Which of 17 crystals that contain lanthanum has a maximum zone-centre phonon frequency without LO shift of 406.7 cm⁻¹, within 20.0 cm⁻¹? To answer this, I calculated the maximum zone-centre phonon frequency without LO shift of one candidate after another with PBEsol in Quantum ESPRESSO. For reference, the candidates and their volume per atom, known from earlier calculations, are:

```
candidate	structure	volume per atom (Å³)
LaAlO3	cubic perovskite	10.76
LaAlInN3	P3m1	12.79
LaTiO3	cubic perovskite	11.88
LaScInN3	Imm2	14.48
La2O3	R-3	18.49
LaYO3	R-3c	15.15
LaCuSO	P4/nmm	16.21
CaLaAlO4	I4mm	11.96
LaRu2Si2	I4/mmm	17.36
LaCu5	P6/mmm	15.08
LaRuSi	P4/nmm	20.78
LaCl3	P6_3/m	25.84
La3YAl4O12	Im-3m	10.56
LaSeF	P6_3/mmc	20.49
LaAlP2	P3m1	27.00
LaAs	rock salt	28.56
LaCN2Cl	P2_1/m	15.54
```

I picked the next candidate using a trend seen in earlier results for crystals that contain lanthanum, where those with a larger volume per atom mostly have a lower maximum zone-centre phonon frequency without LO shift. Starting with LaYO3, I obtain 630.1 cm⁻¹. The value is above the target. Moving to a larger volume per atom, I calculated LaRu2Si2, whose volume per atom is 17.36 Å³, and found 397.7 cm⁻¹. With this result, the crystal meets the target value 406.7 cm⁻¹, and no further candidates were needed.